Among 11 crystals of space group R3 that contain oxygen, we look for one with a band gap of 1.34 eV, to within 0.10 eV. Candidates are calculated one after another with LDA in SIESTA.

Table: formation energy for each candidate, taken from earlier calculations.

| candidate | formation energy (eV/atom) |
|---|---|
| Al3Ga3WO12 | -2.710 |
| NaNb2AgO6 | -2.631 |
| ScGa2InO6 | -2.547 |
| NaNb2HO6 | -2.614 |
| ScAl3O6 | -3.683 |
| YScAl2O6 | -3.741 |
| ScAl2GaO6 | -3.403 |
| TaNbAg2O6 | -2.361 |
| Y2ScAlO6 | -3.897 |
| Al3GaO6 | -3.309 |
| NaNb2CuO6 | -2.638 |

The choice of candidate rests on a trend from earlier results for crystals of space group R3 that contain oxygen. Those with a higher formation energy mostly show a smaller band gap.

For the first candidate, ScAl3O6, the result is 5.13 eV. The result is too high. With a higher formation energy of -2.361 eV/atom, TaNbAg2O6 is next and gives 1.34 eV. The match is within the tolerance, so the search over crystals is complete.